**Exercise: finding a wanted linear thermal expansion coefficient at 300 K among crystals with the fluorite structure**

There are 9 candidates, all of them crystals with the fluorite structure. We want one with a linear thermal expansion coefficient at 300 K of 22.0 ×10⁻⁶/K, accurate to 0.6 ×10⁻⁶/K. The calculations use PBEsol, run in VASP.

Before starting, we collect the shear modulus of each candidate. These results come from earlier calculations and appear in the table below.

| candidate | shear modulus (GPa) |
|---|---|
| SrI2 | 8 |
| PbF2 | 24 |
| CaF2 | 42 |
| SrF2 | 34 |
| CaH2 | 32 |
| IrSn2 | 37 |
| SrBr2 | 11 |
| VH2 | 98 |
| BaCl2 | 13 |

Earlier results for crystals with the fluorite structure show a trend. Those with a higher shear modulus mostly have a smaller linear thermal expansion coefficient at 300 K. We use this to guide the choice.

First we take CaF2. Its linear thermal expansion coefficient at 300 K is 18.5 ×10⁻⁶/K.

We are below the target. We therefore move to a lower shear modulus. The candidate CaH2 has 32 GPa and gives 13.0 ×10⁻⁶/K.

This is unexpected. The result for CaH2 is further from the target, although its shear modulus pointed the other way. Other factors besides the shear modulus must matter. We carry on. We are below the target. We therefore move to a lower shear modulus. The candidate SrI2 has 8 GPa and gives 27.2 ×10⁻⁶/K.

A linear estimate from the last two results suggests a shear modulus of about 17 GPa. Among those left, BaCl2 is nearest, at 13 GPa. Its result is 22.1 ×10⁻⁶/K.

That is close enough to 22.0 ×10⁻⁶/K. This crystal is our answer.